Our goal is a crystal with a transverse speed of sound of 1.352 km/s, allowing 0.040 km/s either way. There are 13 crystals that contain iodine to choose from, and each calculation, done with PET-MAD-S 1.6 in UPET, covers one of them. The table below lists the volume per atom of each candidate, known from earlier calculations.

```
candidate           volume per atom (Å³)
TlGeI3 (Cmcm)                     37.280
Cs3RbBa4I12 (Pm)                  49.598
Ca3PI3 (Pm-3m)                    33.637
NaInICl (P4/mmm)                  34.409
CsRbPtI6 (F-43m)                  41.420
CsRbSI3Br3 (R3m)                  37.467
Li3SI (R3)                        21.235
NaAgIBr (R3m)                     28.102
Cd2AsI (R-3m)                     26.925
Ba2HI2F (P-4m2)                   29.050
BaMgI2F2 (Cm)                     27.547
CsRbBa2I6 (Pmn2_1)                48.792
Cs2CdPbI6 (Fm-3m)                 46.381
```

Earlier results for crystals that contain iodine show that those with a larger volume per atom mostly have a lower transverse speed of sound. We use this to guide the choice.

Our first calculation is for Li3SI, and it gives a transverse speed of sound of 2.224 km/s.

That's above the target. Next is CsRbPtI6, whose volume per atom is larger at 41.420 Å³, and it gives 1.074 km/s.

Using a linear estimate through the last two points, we aim for a volume per atom of about 36.540 Å³. That leads us to TlGeI3, with 37.280 Å³, and the result is 1.281 km/s.

A linear estimate from the last two results suggests a volume per atom of roughly 35.860 Å³. We take NaInICl, whose volume per atom of 34.409 Å³ is nearest, and get 1.359 km/s.

That matches the target of 1.352 km/s, so the search ends with this crystal.